Screening crystals of space group Im-3m for a chosen longitudinal speed of sound

The task is to find, among 9 crystals of space group Im-3m, a crystal with a longitudinal speed of sound of 4.24 km/s, give or take 0.20 km/s. We compute the candidates one by one with PBE in VASP 6.6.1.

We already have the mean nearest-neighbour distance of every candidate from earlier calculations. The table shows them.

| candidate | mean nearest-neighbour distance (Å) |
|---|---|
| Ta7Nb | 2.87 |
| Sc4AlRu3 | 2.82 |
| Al4RhRu3 | 2.60 |
| Al4Co3Rh | 2.51 |
| Cs4IBr3 | 3.87 |
| Cs3KBr4 | 3.75 |
| Li4MgHg3 | 2.88 |
| Al3Ru4Ge | 2.60 |
| Sc4Al3Ru | 2.89 |

We use a trend from earlier results for crystals of space group Im-3m: where the mean nearest-neighbour distance is larger, the longitudinal speed of sound is mostly lower.

1. For Li4MgHg3, the first candidate, the longitudinal speed of sound is 2.69 km/s.
2. Too low. Next is Al4Co3Rh, whose mean nearest-neighbour distance is smaller, at 2.51 Å. The result is 7.01 km/s.
3. Fitting a straight line to the last two results points to about 2.75 Å in mean nearest-neighbour distance. Among those left, Sc4AlRu3 is nearest with 2.82 Å. Its result is 5.73 km/s.
4. Above target. Ta7Nb has a larger mean nearest-neighbour distance, 2.87 Å, and gives 4.18 km/s.

This is the crystal we wanted. We stop here.